At which share of Fe replaced by Ru does the mean nearest-neighbour distance of MnFeAs (P-62m) come to 2.521 Å? The tolerance is 0.004 Å. Runs are done with PBE in GPAW 26.7.0. The available settings are 0, 33.3, 66.7 and 100 %. No others can be run.

First setting 0 %. The value comes out as 2.432 Å. An extreme setting was used for the first run. The value it gave was too low. The search can only move one way from there. 66.7 % came next. It gave 2.478 Å. Not far enough yet. Going on to 100 % gives 2.522 Å. The target was 2.521 Å. This result is within the tolerance. No further runs are needed.

The runs described so far are collected in the table below, first to last.

```
share replaced (%)  mean nearest-neighbour distance (Å)
0                                                 2.432
66.7                                              2.478
100                                               2.522
```